The objective was a longitudinal speed of sound of 5.05 km/s, within 0.05 km/s, from one of 9 crystals that contain nickel. Candidates were calculated one after another in UPET 0.3.1 with PET-OMat-S. The table below records the mean nearest-neighbour distance of each candidate, as obtained in earlier calculations.

```
candidate	mean nearest-neighbour distance (Å)
Al2CoNi2Pt (P4mm)	2.487
Ti4Co3Ni (Im-3m)	2.585
Co2NiRuSi8 (R3m)	2.324
NiCu2Ir (P3m1)	2.546
FeCoNi4Pt3 (Cm)	2.556
Zr2NiAg (P4/mmm)	2.833
Ti6CoNi2W3 (Cmmm)	2.654
K4NiPdAs4 (C2/m)	2.788
Fe3CoNi4Pt4 (Pmm2)	2.566
```

The choice was guided by earlier results for crystals that contain nickel, among which a larger mean nearest-neighbour distance mostly went with a lower longitudinal speed of sound.

1. Run one was done for Co2NiRuSi8 and gave 6.42 km/s.
2. Too high. The next candidate, FeCoNi4Pt3, had a larger mean nearest-neighbour distance (2.556 Å) and gave 4.17 km/s.
3. Drawing a straight line through the last two points gave a mean nearest-neighbour distance of about 2.465 Å. Al2CoNi2Pt, with 2.487 Å, was nearest among those left and yielded 5.04 km/s.

The result met the target of 5.05 km/s within the tolerance, so this was the crystal being sought.